We ask at which pressure the volume per atom of AlCuPt (Imma) reaches 13.100 Å³, within 0.030 Å³. We answer this with PBEsol calculations in VASP. Calculations are available only at 0, 2.5, 5 and 10 GPa.

We start at 0 GPa. This gives 13.290 Å³. The result to date is too high. The next step follows from the fact that pressure lowers the volume per atom. Setting 2.5 GPa gives 13.111 Å³. The search is complete after two runs, as this result lies within the tolerance.